The target is a mean nearest-neighbour distance of 2.4659 Å ± 0.0010 Å for Si2Sn (P3m1). The biaxial strain in the (0001) plane is varied, and each setting is evaluated with PBE in GPAW. The runs are restricted to the settings -3.6, -2.4, -1.2 and 0 %.

The first setting tested was 0 %, giving 2.4757 Å. Because stretching a crystal usually moves its atoms apart, a result that is too high indicates on which side the next setting lies. -1.2 % was therefore run, giving 2.4665 Å. This is within the tolerance of the target, and the search was ended after two runs.